## Finding the strain along [11-20] under uniaxial stress at which ZnS (P6_3mc) has a desired uniaxial stress

To establish the strain along [11-20] under uniaxial stress at which the uniaxial stress of ZnS (P6_3mc) equaled 2.77 GPa to within 0.30 GPa, a series of r2SCAN calculations was run in VASP. Only the settings -3, -1.5, +1.5 and +3 % were available for the calculations.

A first calculation was performed at -1.5 % and yielded -1.45 GPa. It is known that more stretching needs more tensile stress. As the current value was too low, +1.5 % was tried next and yielded 1.48 GPa. A linear estimate based on the last two runs gave about +2.8 %, and the next calculation was made at the nearest setting, +3 %. It gave 2.79 GPa. This met the target of 2.77 GPa within the tolerance, completing the search after three runs.